## A target ionisation energy among single layers

Which of 10 single layers has an ionisation energy of 5.499 eV, within 0.100 eV? We answer this one candidate at a time. Each calculation uses PBEsol in ABINIT. Each candidate's band gap was calculated before. The values are listed here.

```
candidate	band gap (eV)
SnO2	2.8
Al4P3N	1.2
SiS2	1.6
Al4PN3	1.6
MoTe2	1.2
PtTe2	0.7
GaTe	1.5
GeI2	2.0
GeSnO4	3.0
GeS2	1.4
```

For single layers, band gaps and ionisation energies mostly rise together in earlier results. So a larger band gap points to a higher ionisation energy. The choice follows this rule. GaTe is calculated first. Its ionisation energy is 5.341 eV. The value falls short of the target. We pick a larger band gap. SiS2 has 1.6 eV and yields 5.515 eV. This crystal fits. The search is complete after two runs.